# Tuning the surface energy of NbAs2 (C2/m) by varying the thickness of a film with (100) faces

Runs with r2SCAN in GPAW were used to locate the thickness of a film with (100) faces at which the surface energy of NbAs2 (C2/m) equals 1.081 J/m² to within 0.020 J/m². Only 4.1, 8.1, 12.2 and 16.3 Å are available as settings for the runs.

At 16.3 Å, the first calculation gives 1.569 J/m². The first result, taken at the outermost setting, exceeded the target. The search can only move one way from there, so 12.2 Å followed, giving 1.557 J/m².

Still short of the target, though moving the right way. A run further on at 8.1 Å gives 1.502 J/m². The direction was right, but the step was too small. Going further to 4.1 Å gives 1.081 J/m². That is within the tolerance, so the search stops here.